Among 13 crystals of space group P4mm, one is sought whose mean nearest-neighbour distance equals 2.1272 Å to within 0.0200 Å. Calculations with MACE-MPA-0 in MACE are made for a single candidate at a time.

Each candidate's mean atomic mass is known beforehand and is given in the table below.

```
candidate     mean atomic mass (u)
CoCu3Sb2                        82
Mn2Ni3Pd3N2                     63
InCu9SnSb                       77
Ga2Fe3Co3Rh2                    69
ZrHfTi2N4                       53
CoCu2Pt                         95
Zr2HfCrN4                       59
YAlInN3                         45
Fe7CoNi5Pd                      61
Fe3PdPt                         94
TaSiGe                          94
FeNi                            57
Ga2Fe3Co3Ag2                    70
```

In earlier work on crystals of space group P4mm, those with a higher mean atomic mass were mostly found to have a larger mean nearest-neighbour distance. Candidates are picked with this in mind.

1. The first candidate is Ga2Fe3Co3Rh2, whose mean nearest-neighbour distance comes out at 2.5102 Å.
2. The result lies above the target. The next choice, YAlInN3, has a lower mean atomic mass of 45 u and gives 2.1401 Å.

That matches the target of 2.1272 Å to within tolerance, so this crystal is the one sought, found after two runs.